The band gap of Cd4TeSeS2 (Cm) should come to 0.74 eV, within 0.01 eV. The biaxial strain in the (001) plane that achieves this is sought with r2SCAN in GPAW 26.7.0. At -3, -2, -1 and 0 % a run is possible, and at no other setting.

At 0 %, the first result is 0.87 eV.

Already at an end of the range, the first run gave a value that is too high. That leaves settings on one side only. Next is −2 %, which gives 0.79 eV.

The last two results, joined by a straight line, point to about −3.3 %. At −3 %, the closest setting, the value is 0.74 eV.

Close enough to 0.74 eV. The search stops after three runs.